### Picking a crystal from the films with (11-20) faces by its ionisation energy

Target: an ionisation energy of 5.64 eV, within 0.10 eV, among 11 films with (11-20) faces. Calculations are LDA in VASP, one candidate per run.

From earlier calculations I already have the band gap of each candidate:

\begin{tabular}{lrrr}
\hline
candidate & crystal structure & film & band gap (eV) \\
\hline
ScAlCu2O4(11-20) & P-3m1 & 6.0 Å & 1.8 \\
NaSnP(11-20) & P6\_3mc & 3.8 Å & 0.7 \\
InAlN2(11-20) & P3m1 & 9.8 Å & 1.1 \\
ScAlO3(11-20) & R-3 & 10.0 Å & 3.6 \\
Ga2InSbAs2(11-20) & P3m1 & 4.2 Å & 1.3 \\
RbLiO(11-20) & P6\_3/mmc & 6.8 Å & 1.2 \\
Sc2InN3(11-20) & P3m1 & 6.9 Å & 1.3 \\
Be2Cd2HgTe5(11-20) & R3m & 4.3 Å & 2.1 \\
MgZn2CdO4(11-20) & P3m1 & 6.5 Å & 1.5 \\
ScInO3(11-20) & R3c & 8.0 Å & 2.3 \\
GaAuTe2(11-20) & P3m1 & 6.6 Å & 0.3 \\
\hline
\end{tabular}

Previous results for films with (11-20) faces link a larger band gap with a higher ionisation energy in most cases, and I choose the next candidate with that in mind.

Starting with RbLiO(11-20), I get an ionisation energy of 2.28 eV.

Below target. Next candidate: ScInO3(11-20), band gap 2.3 eV, which is larger. It gives 6.76 eV.

The last two results point, along a straight line, to a band gap near 2.0 eV. I ran Be2Cd2HgTe5(11-20), whose band gap is 2.1 eV, and got 5.60 eV.

This is within tolerance, so the search ends here after three runs.